Among 12 films with (11-20) faces that contain arsenic, we search for one with an ionisation energy of 4.423 eV, within 0.070 eV. Candidates are calculated one at a time with r2SCAN in the unnamed code.

The table lists the mean nearest-neighbour distance of the candidates, taken from earlier calculations.

\begin{tabular}{lrrr}
\hline
candidate & crystal structure & film & mean nearest-neighbour distance (Å) \\
\hline
Al2In3As5(11-20) & R3m & 6.3 Å & 2.531 \\
Cs4CdAsP(11-20) & R3m & 12.4 Å & 3.068 \\
Al4GaAsP4(11-20) & R3m & 5.8 Å & 2.346 \\
Ga5As2P3(11-20) & R3m & 7.9 Å & 2.353 \\
BaHfAs2(11-20) & R-3m & 4.0 Å & 2.761 \\
GaInSbAs(11-20) & R3m & 4.3 Å & 2.521 \\
Ga3InSb2As2(11-20) & P3m1 & 6.4 Å & 2.524 \\
GaIn2As3(11-20) & P3m1 & 4.3 Å & 2.495 \\
In4AsP3(11-20) & P3m1 & 8.4 Å & 2.533 \\
Ta2AsP(11-20) & P-6m2 & 6.6 Å & 2.490 \\
AlGaBAs3(11-20) & P3m1 & 3.8 Å & 2.188 \\
SrMg2As2(11-20) & P-3m1 & 17.6 Å & 2.746 \\
\hline
\end{tabular}

The choice is guided by earlier results for films with (11-20) faces that contain arsenic: where the mean nearest-neighbour distance is larger, the ionisation energy is mostly lower.

The ionisation energy of Cs4CdAsP(11-20), the first candidate, comes out as 2.245 eV. Since the value falls short of the target, In4AsP3(11-20) follows, with a smaller mean nearest-neighbour distance (2.533 Å) and a result of 5.533 eV. A straight line through the last two results puts the target at a mean nearest-neighbour distance of about 2.714 Å. Of those left, SrMg2As2(11-20) comes nearest (2.746 Å) and gives 4.423 eV. The result meets the target of 4.423 eV within tolerance, and the search ends with this crystal after three runs.